Aim: find which of 15 crystals that contain hafnium has a density of 6.556 g/cm³, within 0.200 g/cm³. The density is calculated with revPBE in GPAW, one candidate at a time.

Each candidate's mean atomic mass is already available:

| candidate | structure | mean atomic mass (u) |
|---|---|---|
| HfTiSi4 | Amm2 | 56.45 |
| HfTiB2 | Pmc2_1 | 61.99 |
| SrHfAl2O6 | P4/mmm | 41.61 |
| HfSiO4 | I4_1/amd | 45.10 |
| HfMoC | P3m1 | 95.48 |
| HfC | NiAs type | 95.25 |
| HfSe2 | P4_2/nmc | 112.14 |
| HfTaMo2 | P4/mmm | 137.84 |
| Hf3P2S3 | P-62m | 86.70 |
| Hf3AsPS3 | P-6 | 92.19 |
| HfSnO4 | P-4m2 | 60.20 |
| Hf3SiO8 | Cmmm | 57.63 |
| Hf2Pd | I4/mmm | 154.47 |
| HfWSi | I4mm | 130.14 |
| Hf2ZnSi | P4/mmm | 112.61 |

The choice uses a trend seen before in crystals that contain hafnium. Crystals of this kind with a higher mean atomic mass mostly have a higher density.

1. The first candidate, HfC, gives 11.697 g/cm³.
2. The result is too high. Next is a crystal with a lower mean atomic mass: SrHfAl2O6, with 41.61 u. It gives 6.579 g/cm³.

This crystal is the one sought. The search ends.